**Identifying a crystal with a prescribed elastic constant C11 among crystals of space group R3**

Among 10 crystals of space group R3, one with an elastic constant C11 of 367.60 GPa within 10.00 GPa is sought. Candidates are calculated one after the other with LDA using the unnamed code.

Values of the volume per atom, obtained in earlier calculations, are available for all candidates and are given below.

```
candidate       volume per atom (Å³)
ScAlGa2Se6                     21.12
NaLiTaNbO6                     10.94
YAl3O6                          9.33
ScAlGa2S6                      18.03
Si11Sn                         20.62
ScAlGa2O6                       9.59
Si11C                          17.64
Na2Li2Ta3NbO12                 10.93
ScAl2GaO6                       9.29
NaTaNbCuO6                     10.96
```

For crystals of space group R3, previous results suggest that the volume per atom and the elastic constant C11 tend to move in opposite directions: those with a larger volume per atom mostly have a lower elastic constant C11. This serves as a guide in the present search.

For NaLiTaNbO6, the first crystal considered, the elastic constant C11 comes out as 224.02 GPa.

The result is below the target, which points to a crystal with a smaller volume per atom. For ScAl2GaO6, with a volume per atom of 9.29 Å³, the value obtained is 409.03 GPa.

Drawing a straight line through the two most recent results, the target corresponds to a volume per atom of roughly 9.66 Å³. Among the candidates left, ScAlGa2O6, with 9.59 Å³, lies closest, and its calculation gives 393.04 GPa.

Since the result exceeds the target, the next candidate is chosen with a larger volume per atom. This is Na2Li2Ta3NbO12, with a volume per atom of 10.93 Å³, and its calculation yields 233.75 GPa.

After four runs, the search ends without a match. The results so far, read together with the rule that guided the search, place the wanted crystal at a volume per atom between 9.59 Å³ and 10.93 Å³. However, none of the remaining candidates falls within this interval. The closest result was that of ScAlGa2O6, at 393.04 GPa, against a target of 367.60 GPa.